### Finding the biaxial strain in the (0001) plane that gives Li3P (P6_3/mmc) the volume per atom we want

We want to find the biaxial strain in the (0001) plane at which Li3P (P6_3/mmc) has a volume per atom of 15.22 Å³, give or take 0.04 Å³. To get there, we run r2SCAN in the unnamed plane-wave code. The runs are limited to 0, +1, +2 and +3 %, with nothing in between.

We start at 0 % and get 14.63 Å³.

The value so far is too low, and we know that stretching a crystal usually gives it more volume. That points us to +2 %, which gives 15.20 Å³. So we're within the tolerance, and that ends the search.